An elastic constant C33 of 143.83 GPa, within 30.00 GPa, is wanted from one of 15 crystals of space group P-6m2. Calculations with r2SCAN in the unnamed plane-wave code test the candidates one after another. The volume per atom of every candidate is known from earlier calculations. The table lists them.

```
candidate  volume per atom (Å³)
ZrHf3N4                   11.72
Al2InCuO4                 10.82
SiSn                      27.15
K2ZnCdP2                  26.15
Mo2SbP                    16.83
TaNb3N4                   10.64
TaNb2P3                   15.94
LiIn2TlC2                 18.35
VW3N4                      9.79
InAg2Au                   18.86
NbMo3N4                   10.20
NbMoSiC                   13.33
TiAl2Ag                   16.29
NbCo6W                    11.42
TiCo6Mo                   11.13
```

Earlier results for crystals of space group P-6m2 link the two properties: a larger volume per atom usually means a lower elastic constant C33. We use this to choose.

The first candidate is ZrHf3N4. Its elastic constant C33 comes out as 574.66 GPa.

The value is too high. Next comes InAg2Au, whose volume per atom is larger, at 18.86 Å³. It gives 140.78 GPa.

The target was 143.83 GPa, and this crystal meets it. We stop after two runs.